**Searching over biaxial strain in the (0001) plane for a target minimum direct gap in Ba3WO6 (R-3)**

For Ba3WO6 (R-3), we look for the biaxial strain in the (0001) plane that gives a minimum direct gap of 3.44 eV (within 0.01 eV). Calculations with r2SCAN in VASP 6.6.1 will tell us. Runs are possible at -0.8, 0, +0.8 and +1.6 %, and at no other setting.

We begin with a run at +1.6 %. It returns 3.36 eV. We started at the extreme setting. The value was too low. So we can only move in one direction, and +0.8 % comes next. It gives 3.40 eV. A linear estimate gives about 0.00 %. We pick 0 %, the closest available setting. The run gives 3.44 eV. That is within the tolerance, so the search ends.